This entry records a search for the strain along [0001] under uniaxial stress at which InP (wurtzite) attains a band gap of 0.489 eV to within 0.010 eV, using PW91 in FLEUR. The geometries are taken from an earlier relaxation carried out with PBEsol. For this question the available runs cover 0, +1.2, +2.4 and +3.6 % only.

The first run, at 0 %, gives 0.679 eV. Too high at the extreme setting, so the next run moves inward. At +2.4 % the result is 0.491 eV. At +2.4 % the calculation gives 0.491 eV, which is close enough to 0.489 eV. In all, two runs were needed.